The question is which biaxial strain in the (001) plane gives Ge2SiN4 (Cc) a minimum direct gap of 2.640 eV, within 0.009 eV. It was answered by calculations with PBEsol in GPAW. Calculations are available only at the following settings: -1.5, -1, -0.5 and 0 %.

The first run, at 0 %, gives 2.565 eV. The first run sat at one end of the available settings and its value came out too low. That leaves only the settings on one side, so the next run uses -1 %, which gives 2.692 eV. A straight-line estimate through the last two runs lands at about -0.59 %. Since -0.5 % is the nearest available setting, that was run next, giving 2.634 eV. This is within the tolerance of the target, so the search stops here after three runs.